**Mean nearest-neighbour distance of LiCl (wurtzite) as a function of thickness of a film with (10-10) faces**

The aim is to find the thickness of a film with (10-10) faces at which LiCl (wurtzite) has a mean nearest-neighbour distance of 2.29 Å, within 0.01 Å. The mean nearest-neighbour distance is calculated with MACE-MPA-0 in MACE. Calculations are available only at 3.4, 6.8, 10.2 and 13.6 Å.

At 10.2 Å, the first run yields 2.33 Å. This lies above the target, and the direction is not yet known. The second run, at 13.6 Å, gives 2.35 Å. The last step went in the wrong direction, so the next run is at 6.8 Å, on the other side. It gives 2.31 Å. This step was in the right direction but too short. Continuing to 3.4 Å gives 2.28 Å. The target value 2.29 Å is reached within the tolerance, which ends the search.